Search log for TaMnB2 (Amm2): which biaxial strain in the (010) plane gives a maximum atomic spin moment of 1.648 μB, with a tolerance of 0.008 μB? Each point is a vdW-DF-C09 calculation in SIESTA. The geometries used here come from an earlier relaxation with PBEsol. We can run at -0.75, 0, +0.75 and +1.5 %, with nothing in between.

Starting point 0 % yields 1.591 μB. The value lies below the target. Since one run cannot tell which direction helps, a second is made at +0.75 %, with 1.644 μB. Close enough to 1.648 μB. Done after two runs.